This section looks for a crystal among 12 silicon-doped crystals whose substitution energy is 4.693 eV, within 0.200 eV. Candidates are calculated one after another with PBEsol in Quantum ESPRESSO 7.5.

For each candidate, the change in volume per atom is already known from earlier calculations:

```
candidate   crystal structure                                                             defect  change in volume (%)
KAlTe2                 I4/mcm  Si-doped, −2% biaxial strain in the (001) plane, cell of 32 atoms                 0.037
YSc4GaN6                 P2/m                                         Si-doped, cell of 24 atoms                 8.495
Ti2Pb2P3F3               Pmmm                                         Si-doped, cell of 30 atoms                −0.038
SrZn2P2                 P-3m1                                         Si-doped, cell of 30 atoms                 0.534
NbPO5                  P4/nmm                                         Si-doped, cell of 28 atoms                 0.716
AlGaCu2O4               P-3m1                                         Si-doped, cell of 32 atoms                −0.876
AlCuO2                   R-3m                                         Si-doped, cell of 28 atoms                −0.082
GaInP2                  P-4m2                                         Si-doped, cell of 32 atoms                 0.394
Sc2Al                P6_3/mmc                                         Si-doped, cell of 36 atoms                −0.928
GaPbBO4                  Pnma                                         Si-doped, cell of 28 atoms                −5.182
Ca3BN3                 P4/mmm                                         Si-doped, cell of 28 atoms                 5.678
In3As2P                  P3m1                                         Si-doped, cell of 24 atoms                 0.267
```

Within silicon-doped crystals, earlier results point to a higher substitution energy for those with a larger change in volume per atom, in most cases. This serves as a guide in the search. The search begins with Si-doped GaInP2, which gives 1.616 eV. Since the value is below the target, a candidate with a larger change in volume per atom is chosen: Si-doped Ca3BN3, at 5.678 %. Its result is 4.704 eV. This is the crystal that was looked for, so the search ends here.